Screening crystals that contain niobium for a target maximum zone-centre phonon frequency without LO shift

The aim is to identify, among 14 crystals that contain niobium, a crystal whose maximum zone-centre phonon frequency without LO shift is 190 cm⁻¹ within 20 cm⁻¹. Candidates are calculated sequentially with PBE, using the unnamed plane-wave code.

Known values of the mean atomic mass are available for all candidates and are given in the following table.

```
candidate	structure	mean atomic mass (u)
NbSn2BiO6	P4/mmm	63.53
Cs4NbBiI12	R-3m	130.91
Hf3NbO8	I-42m	63.03
NbIr3	Cu3Au type	167.39
ZrNb2	Fmmm	92.35
TiNbAl6	Cmmm	37.83
KNbO3	Amm2	36.00
Hf3NbO8	P4/mmm	63.03
Zr3NbO8	I4/mmm	41.21
NbWMo2	Cmm2	117.16
Ca2NbBiO6	Amm2	47.80
TiNbMo2	Imm2	83.17
ScNbInC	P6_3mc	66.17
HfNbAl6	C2/m	54.16
```

Earlier results show that for crystals that contain niobium the maximum zone-centre phonon frequency without LO shift is mostly lower when the mean atomic mass is higher. The choice of candidates follows this trend. The first calculation, for TiNbMo2, gives 256 cm⁻¹. As the result lies above the target, ZrNb2 is chosen next for its higher mean atomic mass of 92.35 u. It yields 190 cm⁻¹. The value is within the tolerance of the target, so this is the crystal that was looked for, and two runs were needed.